The aim is to find the pressure at which the mean nearest-neighbour distance of CaS (rock salt) reaches 2.825 Å, to within 0.003 Å. The mean nearest-neighbour distance is calculated with PBE in Quantum ESPRESSO. Calculations are available only at the following settings: 0, 1, 2, 3 and 4 GPa.

A first calculation at 4 GPa gives 2.797 Å. The next run uses 2 GPa and gives 2.824 Å. This choice follows from the value so far being too low, since pressure usually brings the atoms closer together. This is within the tolerance, and the search ends after two runs.